Which of 9 crystals that contain tin reaches a minimum direct gap of 2.291 eV, within 0.090 eV, is settled by calculation. With LDA in CP2K, the candidates are treated one at a time. The structures used here are not relaxed with the present method but had been relaxed earlier with PBEsol.

The mean atomic mass is already known for all candidates. It is listed in the following table.

| candidate | mean atomic mass (u) |
|---|---|
| TiSnPb2O6 (Fm-3m) | 67.70 |
| MgCdGeSnO6 (R3) | 42.40 |
| Si2Ge3Sn (I-4m2) | 65.46 |
| Na8Ti3SnO12 (C2) | 26.59 |
| ZnSnO3 (R32) | 46.42 |
| SnSiO4 (C222_1) | 35.13 |
| Si2GeSn3N8 (Imm2) | 42.64 |
| Sc2Ni2SnTe (R3m) | 75.60 |
| GeSnO4 (Pmn2_1) | 42.56 |

Earlier results for crystals that contain tin show that those with a higher mean atomic mass mostly have a smaller minimum direct gap. This guides the choice of the next candidate.

First we calculate GeSnO4, which gives 0.778 eV.

This is too low, so the next candidate should have a lower mean atomic mass: SnSiO4, with a mean atomic mass of 35.13 u. It gives 2.900 eV.

A linear estimate from the last two results places the target near a mean atomic mass of 37.26 u. The closest candidate left is MgCdGeSnO6, with 42.40 u. It yields 1.946 eV.

At this point the search ends without a match. The results so far, together with the rule that guided the search, indicate that the crystal we want should have a mean atomic mass between 35.13 u and 42.40 u. None of the untried candidates falls in that range. The closest result came from MgCdGeSnO6, at 1.946 eV.